Which of 12 crystals that contain nitrogen has a volume per atom of 10.4 Å³, within 0.3 Å³? We answer this by calculating one candidate at a time with SevenNet-0+D3(BJ) in SevenNet 0.13.0.

The following table gives the known mean atomic mass of the candidates.

| candidate | mean atomic mass (u) |
|---|---|
| BN (zinc blende) | 12 |
| GaAlN2 (R3m) | 31 |
| GaInN2 (P3m1) | 53 |
| Al5Ga3N8 (Pm) | 29 |
| HfTiN2Cl2 (P2_1/m) | 54 |
| AlN (rock salt) | 20 |
| Ti2BrN2F (Pmm2) | 37 |
| Y6ScInN8 (R-3m) | 50 |
| Ga5In2N7 (I-4m2) | 48 |
| GaAlN2 (P4/mmm) | 31 |
| YAl3N4 (C2/m) | 28 |
| SiGeN2O (Cm) | 29 |

Earlier results for crystals that contain nitrogen show that those with a higher mean atomic mass mostly have a larger volume per atom. This guides the choice of the next candidate. Run 1: Ti2BrN2F, which gives 14.6 Å³. That is too high, so a crystal with a lower mean atomic mass is next: AlN, with a mean atomic mass of 20 u. It gives 8.2 Å³. A straight line through the two latest points gives a mean atomic mass of about 26 u. The nearest candidate left is YAl3N4 (28 u), which gives 10.2 Å³. This value matches the target of 10.4 Å³, so the crystal is the one sought, and we stop here.